Which pressure brings Si2CO6 (C2) to the set lattice parameter b

This search looks for the pressure that brings the lattice parameter b of Si2CO6 (C2) to 4.6289 Å, within 0.0080 Å, using LDA in CP2K. We can run at 0, 2, 4, 6 and 8 GPa, nothing in between.

Run one is at 0 GPa and gives 4.7500 Å. Next run: 4 GPa, chosen because the value is too high and pressure usually shortens the lattice parameters. It gives 4.6714 Å. A linear estimate from the last two runs points to about 6.2 GPa. The closest available setting, 6 GPa, gives 4.6328 Å. Target reached within the tolerance after three runs, so no further runs are needed.